Among 10 crystals of three elements, we look for one whose refractive index comes to 2.82, with a tolerance of 0.10. We compute the refractive index candidate by candidate, using AM05 in VASP 6.6.1.

Earlier calculations supply the minimum direct gap for all candidates, and I list them here.

```
candidate                  minimum direct gap (eV)
TiSiO4 (F-43m)                                4.27
TiPdGe (half-Heusler)                         1.52
K2MgH4 (I4/mmm)                               3.77
Be4Se3O (P-43m)                               1.62
LaGaO3 (R-3c)                                 3.86
Rb2PdC2 (P-3m1)                               1.53
Mg3ZnTe4 (P-43m)                              1.89
B3PN2 (I-4m2)                                 1.44
HfPdGe (half-Heusler)                         1.50
SrSiO3 (cubic perovskite)                     3.63
```

To choose the next candidate, I rely on earlier results for crystals of three elements: those with a larger minimum direct gap mostly have a lower refractive index.

We start with K2MgH4, whose refractive index comes out at 1.80.

Because the result is too low, we move to a smaller minimum direct gap and choose Be4Se3O (1.62 eV). Its result is 2.47.

Since the last value is too low, the next candidate is B3PN2, with a smaller minimum direct gap of 1.44 eV. We obtain 2.85.

The result falls within the tolerance, so this is the crystal the search is after.